Finding a target maximum gap near the Fermi level among point defects in crystals that contain tungsten

Which of these 13 point defects in crystals that contain tungsten has a maximum gap near the Fermi level of 0.97 eV, within 0.04 eV? To find out, we calculate the maximum gap near the Fermi level candidate by candidate, with PBEsol in GPAW 26.7.0.

From earlier calculations, the distance to the site's neighbours of each candidate is already known. The values are listed below.

```
candidate   crystal structure                             defect  mean distance to neighbours (Å)
WSe2                        –  Mo-doped, sheet, cell of 36 atoms                             2.52
WMoS4                       –                    16.7% Ga, sheet                             2.47
WO3                    P2_1/c                            8.33% N                             1.93
W2MoSe3S3                   –  Cl-doped, sheet, cell of 27 atoms                             2.52
WMoSe2S2                    –                      25% Cl, sheet                             2.50
W2Mo2Se3S5                  –                     11.1% I, sheet                             2.85
WSeS                        –                    14.3% As, sheet                             2.55
W3MoO12                  Pmm2         Nb-doped, cell of 32 atoms                             1.92
W2Se3S                      –                    16.7% As, sheet                             2.56
WMoO6                    P4mm         Nb-doped, cell of 32 atoms                             1.92
WAsBr                       –   P-doped, sheet, cell of 36 atoms                             2.45
WTe2                        –  As-doped, sheet, cell of 36 atoms                             2.56
WMoTe2S2                    –                       25% V, sheet                             2.49
```

Among point defects in crystals that contain tungsten, a larger distance to the site's neighbours has mostly gone together with a larger maximum gap near the Fermi level in earlier results. This helps us decide which candidate to try next.

The first candidate is Cl-doped W2MoSe3S3, and its maximum gap near the Fermi level comes out as 1.34 eV. The result is above the target. We therefore choose a candidate with a smaller distance to the site's neighbours, namely P-doped WAsBr at 2.45 Å, and obtain 0.73 eV. A linear estimate gives a distance to the site's neighbours of about 2.48 Å. Among the remaining candidates, WMoS4 with 16.7% Ga comes closest at 2.47 Å. It gives 0.99 eV. This crystal is the one we were looking for, so the search ends here.